Tuning the band gap of GaAlP2 (P3m1) through the pressure

The band gap of GaAlP2 (P3m1) is to be brought to 2.20 eV, within 0.01 eV, by choosing the pressure. Calculations use HSE06 in VASP. The geometries used here come from an earlier relaxation with LDA. Only the settings 0, 5, 10 and 20 GPa are available for calculation.

The search starts at 0 GPa, which gives 2.26 eV.

At the starting setting, which lies at one end of the range, the value came out too high. All remaining candidates lie on one side of this setting. Of these, 5 GPa was run next. Its result is 2.23 eV.

Drawing a straight line through the last two runs gives about 10.0 GPa. At 10 GPa, the nearest available setting, the result is 2.20 eV.

The deviation from 2.20 eV is within the tolerance. In total, the search took three runs.

The table below summarizes the runs described above in their original sequence.

| pressure (GPa) | band gap (eV) |
|---|---|
| 0 | 2.26 |
| 5 | 2.23 |
| 10 | 2.20 |